The search concerned AlGa2N3 (Immm): at which strain along [001] under uniaxial stress would its volume per atom be 9.05 Å³, within 0.01 Å³? It was carried out with PBEsol in Quantum ESPRESSO 7.5. Only the settings -1, -0.5, 0, +0.5 and +1 % were open to calculation.

The first run, at +0.5 %, gave 9.08 Å³. So far the result had been too high. It is known that stretching a crystal usually gives it more volume. The search therefore moved to 0 %, and this gave 9.05 Å³. This result met the target of 9.05 Å³ within the tolerance, which ended the search after two runs.